## Screening of sheets that contain tin for a given ionisation energy

We looked for an ionisation energy of 4.945 eV, within 0.080 eV, among 12 sheets that contain tin. One candidate at a time was calculated with r2SCAN+rVV10 in the unnamed plane-wave code.

The mean nearest-neighbour distance of each candidate is known from earlier calculations and is listed below.

\begin{tabular}{lrr}
\hline
candidate & form & mean nearest-neighbour distance (Å) \\
\hline
ZnSn2O3 & single layer & 2.10 \\
SnBiSbTe4 & 2 layers & 3.07 \\
Pt2Sn3S10 & 2 layers & 2.47 \\
SnS2 & single layer & 2.57 \\
Zr3SnS8 & 3 layers & 2.57 \\
GeSnBi4Te8 & 2 layers & 3.04 \\
ZrTiSnS6 & single layer & 2.47 \\
ZrTiSnSe6 & single layer & 2.60 \\
SnSeS & single layer & 2.63 \\
ZrSnS4 & 2 layers & 2.56 \\
Hf3SnSe2S6 & single layer & 2.57 \\
Sn3Se3S & 2 layers & 2.65 \\
\hline
\end{tabular}

In earlier results for sheets that contain tin, crystals whose mean nearest-neighbour distance is larger mostly have a lower ionisation energy. We rely on this trend when selecting candidates.

The first candidate was SnS2, with an ionisation energy of 7.118 eV. The last result exceeded the target. We therefore moved to a larger mean nearest-neighbour distance and calculated GeSnBi4Te8 (3.04 Å), obtaining 5.075 eV. A linear estimate from the last two results places the target near a mean nearest-neighbour distance of 3.07 Å. The closest remaining candidate is SnBiSbTe4 (3.07 Å), which gave 4.920 eV. It is therefore the crystal that was looked for. The search required three runs.